Calculations with PET-OMAD-S, performed in UPET, were used to establish at which pressure the volume per atom of La2ScAlO6 (P4/mmm) came to 12.047 Å³ within a tolerance of 0.020 Å³. Only the settings 0, 1.5, 3 and 6 GPa were accessible to the calculations.

A first calculation was carried out at 0 GPa and gave 12.160 Å³.

The current value was too high, and because pressure lowers the volume per atom, the search turned to the side this implied. At 1.5 GPa the result was 12.057 Å³.

As this was within the tolerance, the search stopped at that point.